### Finding a target mean nearest-neighbour distance among crystals of four elements

Among 10 crystals of four elements, I searched for one with a mean nearest-neighbour distance within 0.03 Å of 3.08 Å, calculating the candidates one at a time with AM05 in SIESTA 5.4.2. The table below gives the known mean atomic mass of every candidate.

| candidate | structure | mean atomic mass (u) |
|---|---|---|
| AlCd2CuTe4 | I-42m | 103 |
| Mg2Zn5CdO8 | Pm | 38 |
| Li3LaBiP | P3m1 | 67 |
| Li2BiSbO6 | R3 | 44 |
| Sr2NbSnO6 | P4/mmm | 48 |
| Ta2NbWGe8 | Pmmm | 102 |
| CsTl3Pb4Br12 | Pm | 127 |
| Ga3InAsP3 | P3m1 | 61 |
| Li2NbSbO6 | Amm2 | 32 |
| Tl2BiAsCl8 | Immm | 81 |

Among crystals of four elements, earlier results show that those with a higher mean atomic mass mostly have a larger mean nearest-neighbour distance. I used this to guide the choice.

1. The first candidate is Li2NbSbO6, and its mean nearest-neighbour distance comes out as 1.92 Å.
2. Since the result is too low, the next candidate has a higher mean atomic mass. I chose CsTl3Pb4Br12 (127 u), which gives 3.06 Å.

This crystal is the one I was looking for.